The goal is to find, among 13 crystals of space group Immm, a crystal with a maximum zone-centre phonon frequency without LO shift of 599.99 cm⁻¹. A deviation of 20.00 cm⁻¹ is accepted. The maximum zone-centre phonon frequency without LO shift of each candidate is computed separately with MACE-MPA-0 in MACE 0.3.16. Earlier calculations give the mean nearest-neighbour distance for every candidate. The following table lists them.

```
candidate  mean nearest-neighbour distance (Å)
Zr2TiO6                                 2.1465
ZnSn2O3                                 2.1432
Ti2MoSnO8                               2.0003
BiSbSe3                                 2.8747
CrReO4                                  1.9468
MnFeNi5Pd                               2.5666
VW2Si6                                  2.5795
Co2IrSi6                                2.3427
PtRh2                                   2.7286
CoRu2Si6                                2.3378
NiPd2Si6                                2.3907
Pd3Pt2                                  2.7769
Hf2GeO6                                 2.1083
```

Among crystals of space group Immm, a larger mean nearest-neighbour distance mostly goes with a lower maximum zone-centre phonon frequency without LO shift. The search uses this rule to choose the next candidate. We start with ZnSn2O3. The calculation gives 460.98 cm⁻¹. The value is below the target. The next candidate needs a smaller mean nearest-neighbour distance. CrReO4 has 1.9468 Å and gives 817.17 cm⁻¹. The target is estimated at a mean nearest-neighbour distance of about 2.0666 Å by a straight line through the last two points, and Hf2GeO6, with 2.1083 Å, is the closest remaining choice. It gives 640.81 cm⁻¹. The search ends here without a match. The results so far and the search rule place the wanted crystal at a mean nearest-neighbour distance between 2.1083 Å and 2.1432 Å. None of the untried candidates has a mean nearest-neighbour distance in that range. The closest result was that of Hf2GeO6, at 640.81 cm⁻¹.